Among 12 crystals that contain tellurium, one is sought whose maximum zone-centre phonon frequency without LO shift equals 271.6 cm⁻¹ within 6.0 cm⁻¹. Each candidate is calculated in turn with PBE+D3(BJ) in VASP.

For each candidate, the mean nearest-neighbour distance has already been calculated. These values are given in the table that follows.

| candidate | structure | mean nearest-neighbour distance (Å) |
|---|---|---|
| ScSbTe2Se | R3m | 2.861 |
| Mo2TeSe2S | P3m1 | 2.522 |
| GaTe | P-6m2 | 2.560 |
| Pt3Te2 | I4/mmm | 2.651 |
| MoTeSe | R3m | 2.596 |
| HfTeSe | P2/m | 2.735 |
| Mg2SbTe2 | P6_3/mmc | 2.864 |
| BiSbTe3 | R3m | 3.063 |
| Ga3InTe4 | P3m1 | 2.629 |
| In8TeSe4S3 | P3m1 | 2.640 |
| BiSbTe2Se | P2/m | 3.007 |
| GaInTeSe | P-3m1 | 2.638 |

The choice is guided by earlier results for crystals that contain tellurium, in which a larger mean nearest-neighbour distance was mostly accompanied by a lower maximum zone-centre phonon frequency without LO shift.

The calculation for Pt3Te2, the first candidate, gives 195.4 cm⁻¹.

The value falls short of the target. The next choice is Mo2TeSe2S, which has a smaller mean nearest-neighbour distance of 2.522 Å, and the calculation gives 424.2 cm⁻¹.

A linear estimate from the last two results suggests a mean nearest-neighbour distance of roughly 2.608 Å. The closest remaining candidate is MoTeSe (2.596 Å), which yields 317.7 cm⁻¹.

From the last two results, a linear estimate puts the target at a mean nearest-neighbour distance of about 2.628 Å. The best match among the remaining candidates is Ga3InTe4, with 2.629 Å. It gives 275.2 cm⁻¹.

Since this result is within the tolerance of the target value, the search among the candidates is complete.